For SiO2 (P6_222), we look for the biaxial strain in the (11-20) plane that brings the band gap to 6.72 eV, within 0.02 eV. Each run uses LDA in CP2K 2026.2. We can only run calculations at 0, +1, +2 and +3 %, so those are the settings we have to work with.

Our first try is at 0 %, and it comes out at 6.99 eV. Starting at an end of the range, we get a value that is too high. That leaves one direction to search in. +1 % comes next and gives 6.88 eV. We take a linear estimate through the last two runs: about +2.5 %. The nearest available setting, +2 %, gives 6.73 eV. This one lands close enough to 6.72 eV, inside the tolerance, and the search ends.